## Selection among crystals that contain zinc by effective hole mass

This search looks for a crystal with an effective hole mass of 0.216 mₑ, within 0.030 mₑ, among 11 crystals that contain zinc. Each candidate is calculated separately with vdW-DF-C09 as implemented in SIESTA.

The table below lists the minimum direct gap of each candidate, taken from earlier calculations.

```
candidate	structure	minimum direct gap (eV)
ZnSiN2	R3m	0.71
Sc2Zn2S5	P-3m1	1.80
Mg2Zn2CdSe5	Imm2	1.51
Zn3TeSe2	I-4m2	1.03
MgZnCd2Se4	Cm	1.11
Mg3ZnO4	C2/m	3.65
MgZnO2	Ima2	1.83
Zn2AsI	R3m	0.50
CaZn2CdO4	Amm2	0.86
Zn2HgTe3	I-4m2	0.43
MgZn2CdO4	Pm	0.86
```

Within crystals that contain zinc, earlier results associate a larger minimum direct gap mostly with a larger effective hole mass, which guides the choice.

1. Starting with Mg2Zn2CdSe5, the calculated effective hole mass is 0.393 mₑ.
2. Since the value exceeds the target, the search moves to a smaller minimum direct gap and takes Zn3TeSe2 (1.03 eV). Its result is 0.205 mₑ.

With this result the target of 0.216 mₑ is met within the tolerance, and the search among the crystals ends here.